Locating the biaxial strain in the (010) plane at which CsPbBr3 (Pnma) attains a given band gap

At which biaxial strain in the (010) plane does the band gap of CsPbBr3 (Pnma) come to 2.62 eV, within 0.01 eV? This was determined from PBEsol calculations performed in GPAW 26.7.0. Runs are available at -1.5, -1, -0.5 and 0 % and at no other settings.

An initial calculation at 0 % returned 2.72 eV. An extreme setting was used for the first run, and its value exceeded the target. The remaining candidates therefore all lay to one side of it. Moving to -0.5 % gave 2.69 eV. A linear estimate based on the last two runs places the target near -1.67 %. We therefore calculated at -1.5 %, the closest available setting, and obtained 2.62 eV. With this value inside the tolerance, the search was concluded.